The question is at which biaxial strain in the (0001) plane the volume per atom of SrLiSn (P6_3/mmc) reaches 28.000 Å³, within 0.030 Å³. This is answered by calculations with PBEsol in GPAW. Runs can only be performed at the following settings: 0, +0.5, +1 and +1.5 %.

Starting at 0 %, the result is 27.397 Å³. The value so far is too low. Since stretching a crystal usually gives it more volume, the next run uses +0.5 %, which gives 27.595 Å³. A linear estimate from the last two runs puts the target at about +1.52 %. The closest setting available, +1.5 %, was used and gives 28.003 Å³. This falls within the tolerance, so the search is complete after three runs.